One candidate at a time, the maximum zone-centre phonon frequency without LO shift of 8 crystals that contain phosphorus is calculated with PET-OMat-S in UPET until one comes to 220.93 cm⁻¹ within 10.00 cm⁻¹. Each candidate's mean atomic mass is known in advance:

```
candidate      structure  mean atomic mass (u)
Ni2PI              P-6m2                  68.8
YP6                Pm-3m                  39.2
Al4SbAsP2            R3m                  45.8
Al3Ga3As2PN3        P31m                  42.7
Al5In3Sb4P2N2         Cm                  66.0
Al7As6P              R3m                  47.8
SrPt2BiP            I4mm                 143.5
Cu2SnAsP            P4mm                  70.3
```

Earlier results suggest that, within crystals that contain phosphorus, the maximum zone-centre phonon frequency without LO shift is mostly lower where the mean atomic mass is higher. This informs the next choice.

Candidate one is Al3Ga3As2PN3: 646.23 cm⁻¹. That is too high. The next candidate has a higher mean atomic mass: SrPt2BiP (143.5 u), which gives 224.16 cm⁻¹. That matches the target of 220.93 cm⁻¹ within the tolerance, so this is the crystal looked for, found after two runs.